Screening crystals that contain phosphorus for a target formation energy

The task is to find, among 9 crystals that contain phosphorus, a crystal whose formation energy is −1.9725 eV/atom, with a tolerance of 0.0700 eV/atom. Each candidate is calculated in turn using SevenNet-l3i5+D3(BJ) in SevenNet. The candidates, with their known mean atomic mass, are listed in the following table.

```json
[
  {"candidate": "P2O5", "structure": "Fdd2", "mean atomic mass (u)": 20.3},
  {"candidate": "SrCd2P2", "structure": "P-3m1", "mean atomic mass (u)": 74.9},
  {"candidate": "Ga4SbAs2P", "structure": "Amm2", "mean atomic mass (u)": 72.7},
  {"candidate": "Al4GaAs4P", "structure": "I-4", "mean atomic mass (u)": 50.8},
  {"candidate": "Zn2PI", "structure": "R3m", "mean atomic mass (u)": 72.2},
  {"candidate": "Al2AsPO8", "structure": "P222", "mean atomic mass (u)": 24.0},
  {"candidate": "Al2AsP", "structure": "R3m", "mean atomic mass (u)": 40.0},
  {"candidate": "Mg2PI", "structure": "R3m", "mean atomic mass (u)": 51.6},
  {"candidate": "Al4In4Sb4As3P", "structure": "R3m", "mean atomic mass (u)": 81.9}
]
```

For crystals that contain phosphorus, previous results indicate that the formation energy is mostly higher where the mean atomic mass is higher. The search makes use of this when choosing the next crystal.

1. For the first candidate, Al4GaAs4P, the formation energy comes out at −0.4489 eV/atom.
2. Since the value exceeds the target, the next candidate should have a lower mean atomic mass. This is P2O5, at 20.3 u, which yields −1.9761 eV/atom.

That matches the target, −1.9725 eV/atom, and the search ends here.